Among 9 crystals that contain tin, I looked for one with a mean nearest-neighbour distance of 2.85 Å, give or take 0.03 Å. Each candidate was calculated separately with LDA in VASP.

These are the candidates, along with their mean atomic mass, which is already known:

<table>
<tr><th>candidate</th><th>structure</th><th>mean atomic mass (u)</th></tr>
<tr><td>Cd2GeSnO6</td><td>R3</td><td>51.2</td></tr>
<tr><td>MgSn</td><td>Pmmn</td><td>71.5</td></tr>
<tr><td>Ag3Au3Sn2</td><td>Pmm2</td><td>144.0</td></tr>
<tr><td>NaSnP</td><td>P6_3mc</td><td>57.6</td></tr>
<tr><td>Ge2Sn5C3</td><td>R3m</td><td>77.5</td></tr>
<tr><td>BeSnAs2</td><td>R3m</td><td>69.4</td></tr>
<tr><td>Hg2SnTeSe2</td><td>I4/mmm</td><td>134.2</td></tr>
<tr><td>Si3Sn</td><td>R3m</td><td>50.7</td></tr>
<tr><td>Ge3Sn</td><td>C2/m</td><td>84.1</td></tr>
</table>

Earlier results for crystals that contain tin show that a higher mean atomic mass mostly goes with a larger mean nearest-neighbour distance, so that's a useful guide for picking the next candidate.

Ge2Sn5C3 comes first, at 2.20 Å. Too low means going to a higher mean atomic mass. For Ag3Au3Sn2 (mean atomic mass 144.0 u) the result is 2.90 Å. From the last two results, a linear estimate gives a mean atomic mass of about 139.3 u. Of the remaining crystals, Hg2SnTeSe2 is nearest with 134.2 u. Its result is 2.81 Å. After three runs, I have to report that the search came up empty. The results and the search rule both point to a mean atomic mass somewhere between 134.2 u and 144.0 u, and there's no untried candidate in that interval. Hg2SnTeSe2's value of 2.81 Å was the nearest we got.